Calculations with LDA in GPAW are performed on one candidate at a time to find which of 9 films that contain calcium has an ionisation energy of 4.8 eV, within 0.1 eV. Prior to these calculations, the structures were relaxed with r2SCAN.

The following table lists the candidates together with their band gap, taken from earlier calculations.

```
candidate       crystal structure    film  band gap (eV)
CaRu2O6(11-20)              P-31m  10.4 Å            0.2
Ca3SeS2(11-20)              P-6m2   4.0 Å            2.7
CaF2(111)                fluorite  18.8 Å            6.7
CaC2(010)                    C2/c   8.2 Å            2.0
CaCl2(001)                   Pnnm  10.3 Å            4.8
CaZn2P2(10-11)              P-3m1   6.1 Å            0.9
Ca2PI(11-20)                 R-3m  17.2 Å            1.3
SrCaTe2(110)               P4/mmm   9.7 Å            1.8
Ca2SF2(10-11)               P-3m1   9.0 Å            1.1
```

Earlier results indicate that, within films that contain calcium, the ionisation energy mostly rises with the band gap: those with a larger band gap have a higher ionisation energy. The search was directed on this basis. Calculation of Ca3SeS2(11-20) as the first candidate yields 5.5 eV. The result lies above the target. Accordingly, SrCaTe2(110), whose band gap of 1.8 eV is smaller, is calculated next and gives 4.8 eV. This crystal meets the target within the tolerance and is thus the one being looked for.